For ScZrTaV (Pmm2), the biaxial strain in the (001) plane is sought at which the Fermi velocity equals 3.07 ×10⁵ m/s to within 0.01 ×10⁵ m/s. The Fermi velocity is calculated with revPBE using PySCF 2.15.1. Prior to these calculations, all structures had been relaxed using PBEsol. Only the settings 0, +0.75, +1.5 and +2.25 % were available for the calculations.

The first run, at 0 %, gave 3.17 ×10⁵ m/s. Because the first run was made at the extreme setting and its result was too high, the search can proceed in one direction only. The run at +0.75 % followed and gave 3.13 ×10⁵ m/s. The direction was correct but the step too small. Continuing to +1.5 % gave 3.06 ×10⁵ m/s. The target is thus met within the tolerance, and the search concludes. Interpolation between the runs places exactly 3.07 ×10⁵ m/s near +1.393 %.